**Which of the crystals of space group P6_3mc that contain selenium meets a target minimum direct gap**

The aim is to find, among 10 crystals of space group P6_3mc that contain selenium, one with a minimum direct gap of 1.36 eV, within 0.05 eV. Candidates are calculated one by one with r2SCAN+rVV10 in VASP.

From earlier calculations, the candidates have the following mean nearest-neighbour distances:

| candidate | mean nearest-neighbour distance (Å) |
|---|---|
| WSeS | 2.453 |
| SnSe | 2.734 |
| HfTeSe | 2.754 |
| WTeSe | 2.605 |
| PbSe | 2.805 |
| SnSe2 | 2.713 |
| SnSeS | 2.631 |
| MoTeSe | 2.602 |
| PtSeS | 2.442 |
| GaInSe2 | 2.557 |

Earlier results for crystals of space group P6_3mc that contain selenium show that a larger mean nearest-neighbour distance mostly goes with a smaller minimum direct gap. This guides the choice. The search starts with HfTeSe, which gives 0.88 eV. The value falls short of the target, which points to a smaller mean nearest-neighbour distance. SnSeS, with 2.631 Å, gives 1.33 eV. This is the crystal the search was looking for.